Matching a target effective electron mass within a set of crystals of space group R-3m

We search 9 crystals of space group R-3m for a crystal with an effective electron mass of 0.12 mₑ, accepting deviations up to 0.02 mₑ. Each candidate is calculated separately with PBE+D3 in CP2K 2026.2.

The following table lists the minimum direct gap of each candidate, as known from earlier calculations.

| candidate | minimum direct gap (eV) |
|---|---|
| MgAl2N2 | 1.68 |
| MgGa2N2 | 1.49 |
| Cs2ClF | 4.83 |
| LiSbS2 | 0.99 |
| LiSbTe2 | 0.53 |
| SrPbI2F2 | 3.10 |
| K4CdAs2 | 0.77 |
| LiSbSe2 | 0.60 |
| NaAgF2 | 1.68 |

Earlier results for crystals of space group R-3m show that those with a larger minimum direct gap mostly also have a larger effective electron mass, and this guides the choice of the next candidate.

We begin with NaAgF2, and the calculation gives 0.55 mₑ. To bring the value down toward the target, a crystal with a smaller minimum direct gap is chosen next: LiSbTe2, at 0.53 eV, which gives 0.12 mₑ. This crystal thus meets the target within the tolerance, which concludes the search after two runs.